To find, among 11 films with (001) faces, the one with an ionisation energy of 6.480 eV, within 0.200 eV, I calculated the candidates one by one using PBEsol in Quantum ESPRESSO. The following table gives the band gap of all the candidates, as found in earlier calculations.

<table>
<tr><th>candidate</th><th>crystal structure</th><th>film</th><th>band gap (eV)</th></tr>
<tr><td>LiAlO2(001)</td><td>P4_12_12</td><td>11.0 Å</td><td>3.9</td></tr>
<tr><td>SnS2(001)</td><td>Fd-3m</td><td>7.8 Å</td><td>1.0</td></tr>
<tr><td>MgSiO3(001)</td><td>C2/m</td><td>11.0 Å</td><td>2.7</td></tr>
<tr><td>Li4HN(001)</td><td>I4_1/a</td><td>9.8 Å</td><td>1.0</td></tr>
<tr><td>CaO(001)</td><td>rock salt</td><td>7.2 Å</td><td>2.9</td></tr>
<tr><td>Mg4ZnO5(001)</td><td>Immm</td><td>14.9 Å</td><td>1.9</td></tr>
<tr><td>Sc3Al2N5(001)</td><td>Immm</td><td>15.2 Å</td><td>0.6</td></tr>
<tr><td>CO2(001)</td><td>P4_12_12</td><td>4.2 Å</td><td>5.4</td></tr>
<tr><td>Zr2N2O(001)</td><td>Pnma</td><td>16.8 Å</td><td>0.8</td></tr>
<tr><td>Hf2N2O(001)</td><td>C2/c</td><td>4.8 Å</td><td>0.5</td></tr>
<tr><td>AgReO4(001)</td><td>I4_1/a</td><td>8.5 Å</td><td>1.9</td></tr>
</table>

For films with (001) faces, earlier results show the band gap and ionisation energy mostly rise together: where the band gap is larger, the ionisation energy is mostly higher as well. That guided the choice. The search began with SnS2(001), at 5.992 eV. The value fell short, so I went on to Mg4ZnO5(001), whose band gap of 1.9 eV is larger. It came out at 4.659 eV. Contrary to the rule of thumb, Mg4ZnO5(001) took the value further from the target, which shows that the band gap does not decide everything. The search went on nonetheless. To bring the value up, the next candidate needed a larger band gap, so I took CaO(001) (2.9 eV), which gave 4.106 eV. The rule of thumb failed for CaO(001), whose result lay further from the target, so the band gap alone does not settle it. The search continued from that point. Being too low, the result pointed to a crystal with a larger band gap. That was CO2(001), at 5.4 eV, with a result of 9.185 eV. On a straight line through the previous two points the target falls at a band gap of about 4.1 eV. Taking the nearest candidate left, LiAlO2(001) (3.9 eV), gave 6.340 eV. This is therefore the crystal the search was meant to find, reached after five runs.